This search looks for the biaxial strain in the (010) plane at which the minimum direct gap of Ga8GeSnO16 (P-1) equals 2.343 eV, to within 0.010 eV. All runs are done with PBEsol in Quantum ESPRESSO. The available settings are -3, -2, -1 and 0 %, and no others can be run.

Starting at 0 %, the calculation gives 2.192 eV. The first result, from a setting at the edge of the range, falls short of the target. What is left lies on one side of that setting. The run with −1 % follows, and its result is 2.273 eV.

By a linear estimate from the last two runs, the target lies at about −1.9 %. The next run uses the nearest setting, −2 %, and gives 2.347 eV. That lies within the tolerance around the target of 2.343 eV. The search stops here.

The table below lists every run described above, in the order in which it was made.

| strain (%) | minimum direct gap (eV) |
|---|---|
| 0 | 2.192 |
| −1 | 2.273 |
| −2 | 2.347 |